The aim here is to find the biaxial strain in its plane that gives Bi2Se3 (single layer) a minimum direct gap of 1.00 eV, within 0.01 eV. I ran the calculations with PBEsol in GPAW. The settings are limited to 0, +0.8, +1.6 and +3.2 %, so any run has to use one of them.

I began with a run at 0 % and got 1.15 eV. The first run, made at the limit of the available settings, produced a value that was too high. All remaining candidates therefore lay on one side of it, and of these I took +1.6 %, which gave 1.08 eV. Drawing a straight line through the last two results, I expected the target near +3.43 %. The closest setting I could use was +3.2 %, which gave 1.00 eV. Since this lies within the tolerance, no further runs were needed. The search took three runs in total.